Tuning the lattice parameter c of NbPCl (P-6m2) by pressure

Target: lattice parameter c of 23.490 Å for NbPCl (P-6m2), within 0.050 Å. Setting to vary: pressure. Calculations with PBE+D3(BJ) in GPAW. We can compute at 0, 1.5, 3 and 6 GPa and at no other settings.

Initial setting 0 GPa. Got 24.065 Å. Value too high at this point. Pressure usually shortens the lattice parameters, so we try 1.5 GPa next. The run gives 23.725 Å. From a straight line through the last two results: about 2.5 GPa. Nearest setting, 3 GPa, gives 23.476 Å. The result is within the tolerance. The search is finished after three runs.

Full list of runs, in sequence:

\begin{tabular}{lr}
\hline
pressure (GPa) & c (Å) \\
\hline
0 & 24.065 \\
1.5 & 23.725 \\
3 & 23.476 \\
\hline
\end{tabular}